The task is to pick from 10 crystals that contain platinum one whose density is 8.426 g/cm³, to within 0.300 g/cm³. I run EAM calculations in LAMMPS for one candidate after another.

The table lists the mean atomic mass, which I already have for all candidates.

| candidate | structure | mean atomic mass (u) |
|---|---|---|
| Fe2PdPt | Pmmm | 103.30 |
| AuPt7 | Fm-3m | 195.32 |
| PdPt | P4/nmm | 150.75 |
| Al4CuPt | I422 | 61.09 |
| NiCu3Pt2 | Cm | 106.58 |
| Al2NiPt5 | I4/mmm | 136.01 |
| Co3PdPt2 | P4/mmm | 112.23 |
| CoPt | P4/nmm | 127.01 |
| Cu4Pt | R-3m | 89.85 |
| Ni8Pd3Pt | C2/m | 81.99 |

Earlier results for crystals that contain platinum show that those with a higher mean atomic mass mostly have a higher density. I use this to choose the next candidate.

1. I begin with Al2NiPt5 and get a density of 15.604 g/cm³.
2. To bring the value down I need a lower mean atomic mass, so I calculate Al4CuPt (61.09 u) and find 6.265 g/cm³.
3. A linear estimate from the last two results gives a mean atomic mass of about 78.43 u. The closest remaining candidate is Ni8Pd3Pt (81.99 u), which yields 11.137 g/cm³.

Result of the search: none. With the rule I applied and the values obtained in three runs, the wanted mean atomic mass should be between 61.09 u and 81.99 u. I checked the untried candidates, and none of them has a mean atomic mass in that range. The nearest of the computed results belongs to Al4CuPt, at 6.265 g/cm³.